We search 11 crystals that contain calcium for one with a density of 1.65 g/cm³ to within 0.10 g/cm³, running PBE calculations in the unnamed code one candidate at a time. We already have the mean atomic mass for all candidates, as listed below.

| candidate | mean atomic mass (u) |
|---|---|
| Sr2Ca (P6/mmm) | 71.77 |
| Ca2Sc (antifluorite) | 41.70 |
| CaSe (CsCl type) | 59.52 |
| CaLiF3 (P4/mbm) | 20.80 |
| CaB (P-3m1) | 25.44 |
| Ca2SiN2 (P6/mmm) | 27.25 |
| NaCa2 (cubic Laves) | 34.38 |
| CaTl2H2 (P-3m1) | 90.17 |
| Ca3Bi (Cu3Au type) | 82.30 |
| Ca6F (Fm-3m) | 37.07 |
| Ca4BeBi (F-43m) | 63.05 |

Earlier results give us a hint for crystals that contain calcium. Those whose mean atomic mass is higher mostly have a density that is higher, so we pick candidates with that in mind. The search begins with Sr2Ca, which gives 2.37 g/cm³. Too high. We move to Ca4BeBi, whose mean atomic mass is lower at 63.05 u, and get 3.06 g/cm³. The rule of thumb does not hold for Ca4BeBi, whose result moved away from the target. Other factors besides the mean atomic mass matter, so we carry on. Since the result is above the target, we pick a crystal with a lower mean atomic mass, namely Ca2Sc (41.70 u). It gives 1.59 g/cm³. This is close enough, so the search ends with this crystal after three runs.